The question is which biaxial strain in the (001) plane brings the strain normal to the plane of ZrTi6N7 (C2/m) to -0.636 %, with a tolerance of 0.100 %. It is answered with SevenNet-l3i5 calculations in SevenNet 0.13.0. No runs can be made at settings other than -1.5, -0.75, +0.75 and +1.5 %.

A first run at +1.5 % yields -1.135 %. The next run uses -0.75 % and gives 0.615 %. It was chosen because the value so far is too low and a crystal that is stretched in a plane usually gets thinner across it. The linear estimate from the last two runs is about +0.86 %. The closest setting that can be run is +0.75 %, and it gives -0.580 %. The result lies close enough to the target of -0.636 %, so no further run is needed.